Calculations with PBE in Quantum ESPRESSO 7.5 are used to find the pressure at which LuAl2BiO6 (P4/mmm) attains a lattice parameter c of 3.6822 Å, to within 0.0030 Å. Runs can be carried out at 0, 2.5, 5, 7.5 and 10 GPa, and at no other setting.

The search begins at 0 GPa, where the result is 3.7245 Å. Physical reasoning fixes the next step. The present value is too high, and pressure usually shortens the lattice parameters, so the search continues with 2.5 GPa, giving 3.7092 Å. By a linear estimate through the last two points, the target lies at about 6.9 GPa. The next run therefore uses 7.5 GPa and gives 3.6809 Å. The target of 3.6822 Å is thereby met within the tolerance, and the search ends after three runs.